The aim is to find the shear strain between [100] and [010] at which MnCrCdO4 (C2/c) has a band gap of 0.487 eV to within 0.007 eV. Each run is a PBEsol calculation in GPAW 26.7.0. Runs are restricted to 0, +1.8, +3.6 and +5.4 %, with no intermediate settings possible.

The first run, at 0 %, gives 0.576 eV. Too high a value from the first run, made at the outermost setting, leaves one side to search. Running +1.8 % next yields 0.535 eV.

By a linear estimate, the target lies at about +3.9 %. The next run uses +3.6 %, the nearest available, and gives 0.491 eV. With the result this close to 0.487 eV, within the tolerance, no further runs are needed. The search took three runs.